We searched 12 films that contain aluminium for one with an electron affinity of 2.01 eV, within 0.06 eV. Each candidate was calculated in turn with PBE0@PBE in GPAW. Before these calculations, the structures were relaxed with PBE.

The table below lists the band gap of each candidate from earlier calculations.

```
candidate         crystal structure                     film  band gap (eV)
Al3As2P(11-20)                 P3m1                    8.0 Å           2.56
GaAlP2(11-20)                  P3m1                    5.8 Å           2.53
AlGaInN3(11-20)                P3m1                    9.9 Å           2.61
AlNO4(100)                      I-4                    9.2 Å           5.58
Al2SbP(11-20)                   R3m                    4.1 Å           3.22
Al2Ga3As5(100)                 Imm2                    8.1 Å           2.41
Al2O3(100)                     C2/m                    5.8 Å           6.72
Al4GaAs2P3(100)                Imm2                    5.9 Å           1.69
Al5Sb2As3(110)                    –  10 Å, Sb at the surface           1.47
Al2Ga2InAs5(010)                 Cm                    4.1 Å           3.09
Ga3AlAs4(11-20)                P3m1                    6.1 Å           2.17
AlGa4P5(100)                   Imm2                    5.8 Å           1.80
```

The choice of candidates followed a trend from earlier results for films that contain aluminium. In these, the electron affinity mostly falls as the band gap rises.

The first calculation, for AlGaInN3(11-20), gives 3.89 eV.

The result exceeds the target. Al2O3(100), with its larger band gap of 6.72 eV, gives 2.04 eV.

The result lies within the tolerance. This crystal is the one sought for a target of 2.01 eV, found after two runs.